Task: find the strain along [001] under uniaxial stress that gives NbP (I4_1md) a volume per atom of 15.792 Å³, within 0.020 Å³. The answer comes from PBEsol calculations done in VASP. Only -1.5, 0, +1.5 and +3 % are possible as settings for the runs.

The first run, at +3 %, gives 15.891 Å³.

So far the result is too high. It is known that stretching a crystal usually gives it more volume. This points to 0 % as the next setting, which gives 15.681 Å³.

Drawing a straight line through the last two results puts the target near +1.6 %. The next run is at +1.5 %, the nearest setting available, and gives 15.779 Å³.

That lies within the tolerance around the target of 15.792 Å³. The search stops here.